Search for a target mean nearest-neighbour distance among crystals that contain scandium

The aim is to find which of 13 crystals that contain scandium has a mean nearest-neighbour distance of 2.956 Å, within 0.040 Å. The mean nearest-neighbour distance is calculated with MACE-MPA-0 in MACE 0.3.16, one candidate at a time. Each candidate's mean atomic mass is known beforehand and appears in the following table.

```
candidate   structure  mean atomic mass (u)
Sc2In2BN5         R3m                 40.04
Sc4TiPN4           Cm                 31.47
Sc2Al3GaN6       C2/m                 27.05
Sc4AlN5          I4/m                 27.68
Sc5In2N7       I4/mmm                 39.46
Sc3RuC4          Immm                 35.50
ScAlGa2O6         R-3                 30.74
ScNbSiGe       Pmc2_1                 59.64
ScNb            P-3m1                 68.93
Sc3TaO7        C222_1                 38.89
Sc3BiS2O4        Amm2                 47.20
ScAu3        P6_3/mmc                158.97
YSc2GaN4       I4/mmm                 38.07
```

In earlier results for crystals that contain scandium, those with a higher mean atomic mass mostly had a larger mean nearest-neighbour distance. The search relies on this trend when choosing candidates.

The search begins with Sc2Al3GaN6, and the calculation gives 2.092 Å. The value falls short of the target. The next choice is ScAu3, which has a higher mean atomic mass of 158.97 u, and the calculation gives 2.951 Å. That result is within the tolerance, so this is the crystal that was sought.